Exercise: the biaxial strain in the (001) plane that gives Ge3Sn5 (P-43m) a chosen mean nearest-neighbour distance

Find the biaxial strain in the (001) plane at which Ge3Sn5 (P-43m) has a mean nearest-neighbour distance of 2.710 Å, within 0.002 Å. The runs use PBE in CP2K 2026.2. The search is restricted to -2.4, -1.2, 0, +1.2 and +2.4 %, since no other settings can be run.

Run 1, at 0 %, gives 2.735 Å.

With the value too high and given that stretching a crystal usually moves its atoms apart, the search moves to −2.4 %. Result: 2.710 Å. This matches 2.710 Å within the tolerance, which ends the search.